The task in this exercise is to find the biaxial strain in the (11-20) plane that brings the minimum direct gap of NaRhO2 (R-3m) to 1.307 eV, to within 0.007 eV, using PBEsol as implemented in Quantum ESPRESSO. Calculations are available only at the following settings: 0, +1, +2 and +3 %.

A first calculation at +3 % returns 1.207 eV.

Our first choice was an extreme setting, and it produced a value that is too low. Only one side of the range is left to search. Running +1 % gives 1.309 eV. We have reached the target of 1.307 eV within the tolerance, so we stop.